The aim is to find the share of Cl replaced by I at which LiCl (rock salt) attains a volume per atom of 25.69 Å³, to within 0.50 Å³. Calculations with PBEsol in ABINIT 10.8.3 provide the answer. Runs are available at 0, 25, 50, 75 and 100 % and at no other settings.

A first run at 75 % returns 23.80 Å³. We need a second point to find the direction, as the result is too low. At 100 %, the calculation yields 25.75 Å³. This meets the target of 25.69 Å³ within the tolerance, so no further runs are needed.